The goal is a volume per atom of 14.8 Å³, within 0.5 Å³. There are 12 crystals of space group I4_1md to choose from, and each is calculated with r2SCAN in VASP 6.6.1 only when needed.

The following table gives the mean atomic mass, which is known in advance for all candidates:

\begin{tabular}{lr}
\hline
candidate & mean atomic mass (u) \\
\hline
SiPbO4 & 49.88 \\
LaIrP & 120.70 \\
TaVO4 & 49.31 \\
SiGeO4 & 27.45 \\
W2Si3Ge & 87.43 \\
TaAs & 127.94 \\
TiS & 39.96 \\
LaPtSi & 120.69 \\
CaPdTe & 91.37 \\
LaNiSi & 75.23 \\
TiTaO4 & 48.80 \\
MoP & 63.46 \\
\hline
\end{tabular}

The choice is guided by earlier results for crystals of space group I4_1md, where a larger volume per atom is mostly found together with a higher mean atomic mass.

1. Starting with TiTaO4, the result is 11.4 Å³.
2. The result is too low, so the search moves to a higher mean atomic mass. For LaNiSi, with 75.23 u, the value is 20.4 Å³.
3. The last two results, joined by a straight line, point to a mean atomic mass of about 58.78 u. Of those left, MoP with 63.46 u is nearest. It yields 14.5 Å³.

This crystal matches the target of 14.8 Å³ within the tolerance, so it is the one we were looking for.